Here the candidates are 11 crystals that contain gadolinium, and the target is a bulk modulus of 78.6 GPa within 3.0 GPa. We compute it with MACE-MPA-0 in MACE for one crystal at a time.

Previous calculations have already given the formation energy of all candidates, summarised below.

| candidate | structure | formation energy (eV/atom) |
|---|---|---|
| GdYAl2O6 | R32 | -3.4274 |
| CeGdCuO4 | Cmcm | -2.8446 |
| EuGd2O3 | Imm2 | -2.9163 |
| GdAl3Ni | I4mm | -0.5714 |
| GdYO2 | R3m | -2.8471 |
| GdTlHg | P6_3/mmc | -0.3215 |
| LiGdSO | P4/nmm | -2.4721 |
| Gd4BiSbO4 | P4/mmm | -2.7593 |
| Gd2Bi4IClO8 | I4/mmm | -2.1239 |
| EuGdO2 | R3m | -2.9355 |
| GdScO3 | P-3m1 | -3.5192 |

For crystals that contain gadolinium, earlier results suggest a simple rule: a higher formation energy usually means a lower bulk modulus. We let this rule steer the search.

Starting with Gd4BiSbO4, we find a bulk modulus of 73.3 GPa.

As the value falls short of the target, the next candidate is chosen with a lower formation energy. This is EuGd2O3 (-2.9163 eV/atom), which yields 77.6 GPa.

The search ends here, since this is the crystal we wanted.